Calculations with PBEsol in VASP are used to find the share of In replaced by Ga at which In2O3 (R-3c) has a density of 6.7 g/cm³, within 0.1 g/cm³. Runs are available only at the following settings: 0, 25, 50, 75 and 100 %.

At 50 %, the first run yields 7.0 g/cm³. Too high, but a single run cannot show which way to move. The second run, at 25 %, yields 7.1 g/cm³. The direction was wrong. A run at 100 %, on the opposite side, gives 6.4 g/cm³. The last two runs define a straight line that meets the target at about 68 %. The nearest possible setting, 75 %, yields 6.7 g/cm³. The result matches the target 6.7 g/cm³ within the tolerance, so no further runs are needed.